### Screening films with (100) faces for a wanted value of the surface energy

Target: a surface energy of 1.41 J/m², within 0.06 J/m², among 16 films with (100) faces. Method: PET-MAD-S 1.6+D3(BJ) in UPET 0.3.1, one candidate per run.

The table below summarises the mean nearest-neighbour distance for each candidate, taken from earlier calculations.

| candidate | crystal structure | film | mean nearest-neighbour distance (Å) |
|---|---|---|---|
| Al2BAsP2(100) | I-4m2 | 7.3 Å | 2.179 |
| AlGa2Sb2As(100) | Imm2 | 8.6 Å | 2.541 |
| Al4BSb5(100) | Imm2 | 6.3 Å | 2.492 |
| NbAlO4(100) | C2/m | 5.8 Å | 1.837 |
| CaLi2SiO4(100) | I-42m | 5.0 Å | 1.769 |
| AlIn2BN4(100) | I-4 | 4.6 Å | 1.747 |
| YSc4N5(100) | I4/m | 3.6 Å | 2.096 |
| GeO2(100) | rutile | 4.4 Å | 1.810 |
| MgZnF4(100) | Cmmm | 13.4 Å | 1.964 |
| MgHg2Te2S(100) | Imm2 | 8.9 Å | 2.619 |
| TeSe(100) | C2 | 11.0 Å | 2.492 |
| LiBeAs(100) | P4/nmm | 7.5 Å | 2.331 |
| Al3Ga2As5(100) | I-4m2 | 8.1 Å | 2.429 |
| HfGeO4(100) | I-4m2 | 3.9 Å | 1.859 |
| Cd3Hg2SeS4(100) | I-4m2 | 8.3 Å | 2.493 |
| Sr2ZrTiO6(100) | I4/m | 11.2 Å | 2.046 |

In earlier results for films with (100) faces, those with a larger mean nearest-neighbour distance mostly had a lower surface energy. This trend is used to decide which candidate to try next. The first candidate is AlGa2Sb2As(100), with a surface energy of 0.76 J/m². The value is too low, so the search turns to a smaller mean nearest-neighbour distance: Sr2ZrTiO6(100), at 2.046 Å, gives 1.43 J/m². That is within the tolerance, so this is the crystal the search was meant to find.